At which share of Se replaced by S does PtSe2 (single layer) have an ionisation energy of 6.28 eV, within 0.06 eV? We answer this question with PW91 calculations in GPAW 26.7.0. Before these calculations, we relax the crystal structures with PBE. Only the settings 0, 33.3, 66.7 and 100 % are open to us for calculations.

We start at 100 % and obtain 6.41 eV. I start at one end of the range, and the result is too high. This leaves settings on one side only. With 66.7 %, the value becomes 6.13 eV. The target of 6.28 eV lies between the results for 66.7 % and 100 %, two neighbouring settings, but neither result falls within the tolerance. The closest is 100 %, with 6.41 eV. A straight line between the two results reaches the target at about 85 %.